Finding the pressure at which SiSn2C (R3m) reaches a target lattice parameter c

We look for the pressure at which SiSn2C (R3m) has a lattice parameter c of 20.930 Å. A difference of 0.030 Å is allowed. The runs use rev-vdW-DF2 in VASP. Only a fixed set of settings can be used. These are 0, 2, 4 and 6 GPa.

Our first calculation is at 0 GPa. It yields 21.490 Å. With the value too high, and knowing that pressure usually shortens the lattice parameters, we choose 4 GPa. This run gives 21.080 Å. The linear estimate from the last two runs is about 5.5 GPa. The closest setting we can use is 6 GPa. There the result is 20.932 Å. The result lies within the tolerance of the target value. We stop.